For LaCl3 (P6_3/m), I determine with LDA calculations in PySCF 2.15.1 the biaxial strain in the (0001) plane at which the minimum direct gap comes to 4.568 eV within 0.010 eV. For the crystal structures, I relied on a prior relaxation performed with PBEsol. For this question I was limited to -4.5, -3, -1.5 and 0 %.

At 0 %, the first calculation yields 4.373 eV. My first result, obtained at one limit of the settings, was below the target. With only one direction left to explore, I ran -1.5 % next and obtained 4.463 eV. A linear estimate from the last two points gives about -3.2 %. I therefore run at -3 %, the nearest available setting, and get 4.545 eV. The last step helped but did not go far enough. A run further on, at -4.5 %, yields 4.606 eV. I could not find a setting that reaches 4.568 eV within the tolerance. The neighbouring settings -4.5 % and -3 % bracket the target, yet both miss it. I report -3 % as the closest, at 4.545 eV, and a straight line between the two results crosses the target at roughly -3.6 %.